### Screening crystals of space group C2 by minimum direct gap: a guide for beginners

Our question is which of 13 crystals of space group C2 has a minimum direct gap of 2.5 eV, allowing a tolerance of 0.1 eV. We calculate the minimum direct gap with r2SCAN+rVV10 in VASP, one candidate after another.

Before we start, it helps to look at what earlier calculations tell us. The following table gives the mean nearest-neighbour distance for each candidate.

\begin{tabular}{lr}
\hline
candidate & mean nearest-neighbour distance (Å) \\
\hline
Si11C & 2.16 \\
Si2SnO6 & 1.65 \\
Li2TaNbO6 & 1.99 \\
Sc3Al2InN6 & 2.12 \\
Na2TaNbO6 & 2.03 \\
Hg3SeS2 & 2.42 \\
MgSnP2S6 & 2.18 \\
CdGe2SnO7 & 1.81 \\
Si11Sn & 2.37 \\
Si11Ge & 2.35 \\
Si2GeO6 & 1.63 \\
K2TaNbO6 & 2.10 \\
MgGeSn2N4 & 2.01 \\
\hline
\end{tabular}

For crystals of space group C2, earlier results suggest that a larger mean nearest-neighbour distance usually goes together with a smaller minimum direct gap. This gives us a useful hint about which candidate to try next. The first candidate is Si2SnO6, and the calculation gives a minimum direct gap of 4.2 eV. To bring the value down toward the target, we pick a crystal with a larger mean nearest-neighbour distance, namely Li2TaNbO6 with 1.99 Å. It yields 4.1 eV. The result is too high. Following our rule, we turn to MgSnP2S6, which has a larger mean nearest-neighbour distance of 2.18 Å, and obtain 2.5 eV. This crystal therefore meets the target of 2.5 eV within the tolerance, and the search stops after three runs.